# Tuning the mean nearest-neighbour distance of LiCl (wurtzite): a search over pressure

This entry records a search for the pressure that brings the mean nearest-neighbour distance of LiCl (wurtzite) to 2.2918 Å, with a tolerance of 0.0050 Å. Each run uses PET-MAD-S 1.6 in UPET. Runs can be carried out at 0, 1, 2, 3 and 4 GPa, and nowhere in between.

At 0 GPa, the first calculation gives 2.3701 Å. At this stage the result is too high. It is known that pressure usually brings the atoms closer together, so the search moved to 2 GPa, which gave 2.3157 Å.

The last two runs, joined by a straight line, reach the target at approximately 2.9 GPa. The next run is therefore at 3 GPa, which gives 2.2936 Å. That is close enough to the target of 2.2918 Å, and the search stops after three runs.